The minimum direct gap of Mg2Zn5O7 (R3m) should come to 1.616 eV (tolerance 0.007 eV). The pressure is varied, and each setting is calculated with r2SCAN in VASP. Calculations are limited to 0, 4, 8, 12 and 16 GPa.

Beginning with 0 GPa, the value comes out at 1.470 eV.
First run used the outermost setting, and the value was too low. That leaves settings on one side only. Next: 8 GPa, which gives 1.551 eV.
Straight-line estimate: 14.4 GPa. The run at 16 GPa, nearest to it, yields 1.612 eV.
That is within the tolerance of the target, so the search stops here.